At which thickness of a film with (11-20) faces does TaN (WC type) have a density of states near the Fermi level of 1.001 states/eV per atom, within 0.030 states/eV per atom? To find out, we run WC calculations in GPAW 26.7.0 at several settings. Before these calculations, the structures were relaxed with r2SCAN, which is not the method used for the values themselves. Here the available settings are 4.4, 7.3, 10.2 and 13.2 Å, and results exist for no others.

The first run, at 10.2 Å, gives 0.425 states/eV per atom. The result falls short of the target, and one run cannot tell us which way to go. A second run at 13.2 Å gives 0.373 states/eV per atom. The value moved away from the target. A run on the other side, at 7.3 Å, gives 0.523 states/eV per atom. We are closer but not yet there, so the next run goes further, to 4.4 Å, and gives 0.983 states/eV per atom. With this result inside the tolerance, the search is finished.

Taken together, the runs described so far are these, listed in the order in which they were performed:

| thickness (Å) | DOS within 0.2 eV of the Fermi level (states/eV per atom) |
|---|---|
| 10.2 | 0.425 |
| 13.2 | 0.373 |
| 7.3 | 0.523 |
| 4.4 | 0.983 |